The maximum zone-centre phonon frequency without LO shift across crystals of space group Amm2 and how to locate a target value

Among 12 crystals of space group Amm2, we look for a maximum zone-centre phonon frequency without LO shift of 1488 cm⁻¹, within 20 cm⁻¹. The maximum zone-centre phonon frequency without LO shift of each candidate is calculated in turn, with r2SCAN in the unnamed plane-wave code. For each candidate, the mean nearest-neighbour distance is known from previous calculations. We list these values first.

```
candidate    mean nearest-neighbour distance (Å)
Al4SbAs3                                  2.4864
Al2In2BiAs3                               2.5620
Ag5PS4Cl2                                 2.3420
Ga4SbAs3                                  2.4772
Al2In2SbP3                                2.4710
In4Sb3As                                  2.7475
BaCaSn2O6                                 2.1490
Al4Sb3As                                  2.5757
Ga4SbAsP2                                 2.4205
ScPb2SbO6                                 2.0770
CsNO                                      1.8896
Ga4Sb3As                                  2.5615
```

The search is guided by a trend seen in earlier results for crystals of space group Amm2, where a larger mean nearest-neighbour distance mostly goes with a lower maximum zone-centre phonon frequency without LO shift. Our first calculation is for Al2In2BiAs3, with a result of 339 cm⁻¹. Since we are below the target, we move to a smaller mean nearest-neighbour distance. The candidate is CsNO (1.8896 Å), and it gives 1484 cm⁻¹. This result agrees with 1488 cm⁻¹ within the tolerance, and the search ends with this crystal after two runs.